Crystals of space group P-3m1 that contain carbon: selection by density

Among 10 crystals of space group P-3m1 that contain carbon, one is sought whose density equals 4.44 g/cm³ within 0.40 g/cm³. Each candidate is calculated in turn with PET-OMat-S in UPET.

Each candidate's mean atomic mass is known beforehand and appears in the following table.

| candidate | mean atomic mass (u) |
|---|---|
| TiTa5C6 | 85.4 |
| LiInB2C2 | 27.9 |
| TiMo2CN2 | 46.6 |
| ZrTa5C6 | 89.0 |
| Na2PtC2 | 53.0 |
| HfTa5C6 | 96.3 |
| Hf6CN5 | 96.1 |
| Ti2Nb4C3 | 55.9 |
| Hf5MoC4 | 103.6 |
| Hf3CN2 | 95.9 |

The choice is guided by earlier results for crystals of space group P-3m1 that contain carbon, in which a higher mean atomic mass was mostly accompanied by a higher density.

The calculation for Hf5MoC4, the first candidate, gives 11.64 g/cm³.

This is too high, so the next candidate should have a lower mean atomic mass: Na2PtC2, with 53.0 u. It gives 4.71 g/cm³.

That result is within the tolerance, so this is the crystal that was sought.